The task is to find which of 12 crystals of space group Pmm2 has a mean nearest-neighbour distance of 1.9373 Å, within 0.0200 Å. We calculate the mean nearest-neighbour distance for one candidate at a time with PBEsol in GPAW.

Before starting, here is the mean atomic mass of every candidate, taken as known.

```json
[
  {"candidate": "Pd3AsP", "mean atomic mass (u)": 85},
  {"candidate": "ZrTiNb2Si4", "mean atomic mass (u)": 55},
  {"candidate": "MgHgTeSe", "mean atomic mass (u)": 108},
  {"candidate": "Si6GeC5", "mean atomic mass (u)": 25},
  {"candidate": "Zn3CdCu4Ag4", "mean atomic mass (u)": 83},
  {"candidate": "Zn2Cd2GeSnO8", "mean atomic mass (u)": 48},
  {"candidate": "AlGaB2As4", "mean atomic mass (u)": 52},
  {"candidate": "NbSiSnC", "mean atomic mass (u)": 63},
  {"candidate": "NaYSO", "mean atomic mass (u)": 40},
  {"candidate": "MgPbSeS", "mean atomic mass (u)": 86},
  {"candidate": "ZnCdTeSe", "mean atomic mass (u)": 96},
  {"candidate": "Co3Ir", "mean atomic mass (u)": 92}
]
```

We can use a trend from earlier results here. For crystals of space group Pmm2, those with a higher mean atomic mass mostly also have a larger mean nearest-neighbour distance.

The search begins with ZnCdTeSe. Its mean nearest-neighbour distance is 2.5589 Å.

Since the result is too high, the next candidate should have a lower mean atomic mass. We take Si6GeC5 (25 u) and get 1.9317 Å.

That matches the target within the tolerance, and the search ends with this crystal.